## Finding the biaxial strain in the (001) plane at which MnCo2Si (Heusler) reaches a given mean nearest-neighbour distance

Using UPET 0.3.1 and PET-OMat-S, we sought the biaxial strain in the (001) plane at which the mean nearest-neighbour distance of MnCo2Si (Heusler) comes to 2.4309 Å, with a tolerance of 0.0010 Å. The calculations are limited to -2.4, -1.2, 0, +1.2 and +2.4 %.

Starting at 0 %, we obtain 2.4380 Å. Because stretching a crystal usually moves its atoms apart, a result that is too high points to -2.4 %. That run gives 2.4266 Å.

A linear estimate from the last two runs puts the target at about -1.5 %, so we run the closest setting, -1.2 %, and get 2.4312 Å. After three runs, -1.2 % gives 2.4312 Å, which meets the target.